Aim: find the strain along [0001] under uniaxial stress at which MgCN2 (R-3m) has a minimum direct gap of 4.616 eV (tolerance 0.009 eV). Method: TM, run in VASP. Only -3, -2, -1 and 0 % can be run, and nothing else is available.

At 0 % the result is 4.671 eV. An end setting was used first and its value is too high. Only one side is left to search, and -1 % comes next, with 4.617 eV. That meets the target of 4.616 eV within tolerance. No further runs needed.